The search covers 15 point defects in crystals that contain indium, of which one with a substitution energy of 1.421 eV, to within 0.200 eV, is required. Each candidate is calculated individually with MACE-MPA-0 in MACE. For each candidate, the change in volume per atom has been determined in earlier calculations. These values are collected below.

| candidate | crystal structure | defect | change in volume (%) |
|---|---|---|---|
| AlIn5N6 | P3m1 | As-doped, cell of 48 atoms | 2.57 |
| Al4GaInN6 | Cm | O-doped, cell of 48 atoms | 0.46 |
| Sc2AlInN4 | P2/m | Ti-doped, −0.5% biaxial strain in the (001) plane, cell of 32 atoms | -0.53 |
| SrIn2As2 | P6_3/mmc | Si-doped, cell of 30 atoms | -0.38 |
| GaInO3 | C2/m | Ge-doped, cell of 30 atoms | 0.23 |
| Al2InAs3 | C222 | P-doped, cell of 24 atoms | -1.01 |
| Al5InN6 | P31m | Sn-doped, cell of 36 atoms | 2.88 |
| Ga3In2As5 | R3m | Cd-doped, cell of 30 atoms | 0.09 |
| Ga2InN3 | P6_3mc | Ti-doped, cell of 36 atoms | -1.47 |
| GaIn2As2P | Imm2 | Ti-doped, cell of 30 atoms | -1.17 |
| ScAlIn2O6 | R3 | Zn-doped, cell of 40 atoms | 2.05 |
| In2Ni3Se2 | R-3m | Al-doped, cell of 28 atoms | 1.85 |
| InSb | zinc blende | Mg-doped, cell of 32 atoms | -0.46 |
| AlGaIn2Sb3As | Cm | Sn-doped, cell of 32 atoms | 0.24 |
| InB2N3 | P3m1 | Sn-doped, cell of 48 atoms | 0.19 |

Previous results for point defects in crystals that contain indium indicate that the substitution energy is mostly higher where the change in volume per atom is larger. This relation informs the selection. The first calculation, for Ti-doped GaIn2As2P, gives a substitution energy of 0.167 eV. Since the value falls short of the target, the next candidate should have a larger change in volume per atom. The choice falls on Si-doped SrIn2As2 (-0.38 %), which gives 1.397 eV. The result matches the target of 1.421 eV, so this crystal is the one sought.